The task is to identify which of 12 crystals of space group P4/mmm has a density of 8.138 g/cm³, within 0.200 g/cm³. The density is calculated for one candidate at a time with PBEsol in VASP. The mean atomic masses of the candidates are known beforehand and are tabulated below.

| candidate | mean atomic mass (u) |
|---|---|
| LiInO | 45.9 |
| Mg2VFeO6 | 25.1 |
| MgZrAl2O6 | 26.5 |
| Ti2SnBrN3 | 48.1 |
| InCu2Ag | 87.4 |
| La2AlNiO6 | 45.9 |
| Ni3IrSi8 | 49.4 |
| Mn3Zn4Mo | 65.3 |
| La2ScFeO6 | 47.5 |
| NiPd | 82.6 |
| LiAgSe | 64.6 |
| AlGa2Co3 | 57.2 |

Among crystals of space group P4/mmm, a higher mean atomic mass has in earlier results mostly gone with a higher density. The choice of candidates is guided accordingly.

The first candidate is La2ScFeO6, whose density comes out as 6.568 g/cm³. To raise the result, the next crystal has a higher mean atomic mass: LiAgSe, at 64.6 u. Its calculation gives 4.669 g/cm³. Contrary to the rule of thumb, the result for LiAgSe is further from the target than before. This shows that the mean atomic mass is not all that matters, and the search goes on. Since the result falls short of the target, the next candidate should have a higher mean atomic mass. This is InCu2Ag (87.4 u), which gives 9.674 g/cm³. Drawing a straight line through the two most recent results gives a mean atomic mass of roughly 80.4 u. Among those left, NiPd (82.6 u) is nearest and yields 10.879 g/cm³. The result for NiPd moved away from the target, contrary to the rule of thumb. This indicates that the mean atomic mass is not the sole factor. The search continues. To lower the result, the next crystal has a lower mean atomic mass: Mn3Zn4Mo, at 65.3 u. Its calculation gives 8.134 g/cm³. The search is therefore complete, with this crystal as the result after five runs.